The exercise asked at which biaxial strain in the (010) plane the density of MgCd5S6 (Cm) reached 4.57 g/cm³, within 0.01 g/cm³. Calculations with PBEsol in VASP 6.6.1 were used to answer it. Runs could be carried out only at -3.6, -2.4, -1.2 and 0 %, so the search was restricted to these settings.

The search started with a run at 0 %, which gave 4.42 g/cm³. At this stage the value was too low. It is known that stretching a crystal usually lowers its density. The search therefore continued with -2.4 %, and the result was 4.52 g/cm³. According to a straight line through the two latest points, the target lay near -3.6 %. A run at -3.6 %, as close to this as possible, gave 4.57 g/cm³. With the result inside the tolerance around the target of 4.57 g/cm³, the search finished after three runs.